To find a crystal among 13 crystals that contain hafnium with a mean nearest-neighbour distance of 1.9059 Å, within 0.0300 Å, the candidates were calculated one by one with PET-OMAD-S, using UPET.

For all candidates, the mean atomic mass had already been established. It is listed below.

```json
[
  {"candidate": "Hf3WO8", "structure": "P-4m2", "mean atomic mass (u)": 71},
  {"candidate": "ZrHfS4", "structure": "Cmmm", "mean atomic mass (u)": 66},
  {"candidate": "HfNb2CN2", "structure": "P3m1", "mean atomic mass (u)": 67},
  {"candidate": "HfSi3C4", "structure": "Amm2", "mean atomic mass (u)": 39},
  {"candidate": "ZrHfSi2SeS", "structure": "P4mm", "mean atomic mass (u)": 73},
  {"candidate": "ZrHfS4", "structure": "P2_1/m", "mean atomic mass (u)": 66},
  {"candidate": "Hf2TiTaSi4", "structure": "Pmmm", "mean atomic mass (u)": 87},
  {"candidate": "Zr2Hf2Ti3N7", "structure": "R3m", "mean atomic mass (u)": 56},
  {"candidate": "HfSi3Ge3C", "structure": "Pmm2", "mean atomic mass (u)": 62},
  {"candidate": "HfSnO4", "structure": "Cmmm", "mean atomic mass (u)": 60},
  {"candidate": "CaHfAg2Sn4", "structure": "P4/mmm", "mean atomic mass (u)": 114},
  {"candidate": "Zr3Hf2Se10", "structure": "C2/m", "mean atomic mass (u)": 95},
  {"candidate": "HfPdSn", "structure": "half-Heusler", "mean atomic mass (u)": 135}
]
```

Among crystals that contain hafnium, earlier results had shown that a higher mean atomic mass was mostly accompanied by a larger mean nearest-neighbour distance. I used this to choose the next candidate.

The search began with HfPdSn, which gave 2.7198 Å. The result was too high. A candidate with a lower mean atomic mass was therefore chosen, ZrHfSi2SeS at 73 u, and it gave 2.6218 Å. As the result lay above the target, HfSi3C4 was taken next for its lower mean atomic mass of 39 u, and it gave 1.9217 Å. This crystal met the target within the tolerance, which concluded the search after three runs.